# Selecting from crystals that contain zirconium by density of states near the Fermi level

Calculations with optB88-vdW in SIESTA are run on 13 crystals that contain zirconium in turn. The aim is a density of states near the Fermi level of 0.66 states/eV per atom. The tolerance is 0.03 states/eV per atom. Before these calculations, the structures had been relaxed with r2SCAN.

The mean atomic mass of every candidate is already known and is listed below.

```
candidate	structure	mean atomic mass (u)
Zr2N	rutile	65.48
Zr3TaC4	Pm-3m	62.83
ZrN	rock salt	52.62
BaSrZrNbO6	Pmmm	50.51
ZrHf5S2	C2	130.97
ZrHf5C2	C2	125.96
ZrGa5Co	P4/mmm	71.25
ZrWGe2	P-6m2	105.08
ZrWC2	P-6m2	74.77
Zr3NbC4	Pm-3m	51.83
ZrTiC2	Pmmn	40.78
ZrHfC2	Pmmn	73.43
ZrWSi2	P-6m2	82.81
```

Earlier results for crystals that contain zirconium show that those with a higher mean atomic mass mostly have a higher density of states near the Fermi level. This guides the choice of candidates. The search begins with ZrHfC2, which gives a density of states near the Fermi level of 0.14 states/eV per atom. The result lies below the target. The search moves to a higher mean atomic mass. The next candidate is ZrHf5S2, with 130.97 u. It yields 0.66 states/eV per atom. This is the crystal the search was looking for. It was found after two runs.